For Nb2Co7 (C2/m), we look for the pressure that brings the mean nearest-neighbour distance to 2.3716 Å, allowing a tolerance of 0.0020 Å. Each run is a calculation with PET-OMat-S in UPET. The calculations are limited to a fixed set of settings, namely 0, 5, 10 and 15 GPa, and no values in between are available.

Starting at 0 GPa, we find 2.4038 Å. The value so far is too high. Since pressure usually brings the atoms closer together, the next setting should lie on the side this indicates, and so we take 10 GPa, which gives 2.3707 Å. The result is close enough to the target of 2.3716 Å, and no further runs are needed. If we interpolate between the runs, the value of exactly 2.3716 Å falls near 9.73 GPa.